For 11 crystals of space group C2/m, a minimum direct gap of 1.2 eV is sought, within 0.1 eV. One candidate at a time is calculated, using PBEsol in CP2K. For the structures, an earlier relaxation with PBE was used. The mean atomic mass is already known for each candidate. It is listed below.

| candidate | mean atomic mass (u) |
|---|---|
| Ca2HfTeO6 | 48 |
| Hf2SiGeO8 | 49 |
| CdSnO3 | 56 |
| ZnSnO3 | 46 |
| ZrHfTi2O8 | 41 |
| TiO2 | 27 |
| Ga2O3 | 37 |
| ZrTiO4 | 34 |
| Ba4TaGaO8 | 66 |
| MgSiO3 | 20 |
| LiAu7O4 | 121 |

Earlier results for crystals of space group C2/m show that those with a higher mean atomic mass mostly have a smaller minimum direct gap. This is used to guide the choice.

The first candidate is ZnSnO3. Its minimum direct gap comes out as 0.6 eV. The value is too low. The next candidate, ZrTiO4, has a lower mean atomic mass (34 u). For it, 2.8 eV is obtained. The target is placed at a mean atomic mass of about 43 u by a straight line. The nearest candidate left is ZrHfTi2O8, with 41 u. It gives 2.1 eV. The search ends without a match. From the results so far and the search rule, the wanted crystal should have a mean atomic mass between 41 u and 46 u. No untried candidate falls in this range. The closest result was obtained for ZnSnO3, at 0.6 eV.